### Setting the electron affinity of Bi3SbTe6 (single layer) by varying the share of Te replaced by Se

Calculations with PBEsol in GPAW are used to find the share of Te replaced by Se at which Bi3SbTe6 (single layer) has an electron affinity of 4.883 eV, to within 0.030 eV. No settings other than 0, 33.3, 50, 83.3 and 100 % were considered in the runs.

At 0 %, the first run yields 4.447 eV. Since the value at the extreme setting was already too low, the search is limited to the settings on one side. 33.3 % is tried next and gives 4.676 eV. Linear estimation from the last two results gives about 63 %. At 50 %, the nearest setting available, 4.891 eV is obtained. With this, the tolerance is satisfied. In total, three runs were made.

The complete sequence of runs is given in the table below.

```
share replaced (%)  electron affinity (eV)
0                                    4.447
33.3                                 4.676
50                                   4.891
```